**A search over crystals that contain oxygen for a given band gap**

We search 13 crystals that contain oxygen for one whose band gap equals 4.585 eV within 0.200 eV. Each candidate requires a calculation with PBE+D3, carried out in GPAW. The crystal structures had been relaxed with PBE+D3(BJ) before these calculations.

The following table gives the known mean atomic mass of every candidate.

```
candidate	structure	mean atomic mass (u)
ZnSnO2	P4mm	54
MgH2O2	P-3m1	12
MgZnH4O4	C2/m	16
As2Te2O	P4/nmm	84
AlHO2	Cmc2_1	15
AgAuBr2O8	R3m	49
Li2TeO3	C2/c	32
CuAuO4F2	C2	45
Al2CdSnO6	P-3m1	38
MgZnH4O4	P2/m	16
As2O3	P2_1/c	40
AgAuI2O8	R3m	57
Zn3CdSn2O6	Pmm2	53
```

Earlier results for crystals that contain oxygen show that those with a higher mean atomic mass mostly have a smaller band gap. This guides the choice of the next candidate.

The search opens with As2Te2O. Its band gap is 0.000 eV.

This is too low, so a crystal with a lower mean atomic mass is chosen next: Al2CdSnO6, with a mean atomic mass of 38 u. It gives 0.000 eV.

Since the value lies below the target, MgH2O2 follows, with its lower mean atomic mass of 12 u. It yields 4.584 eV.

The result falls within the tolerance, and the search among the crystals stops here after three runs.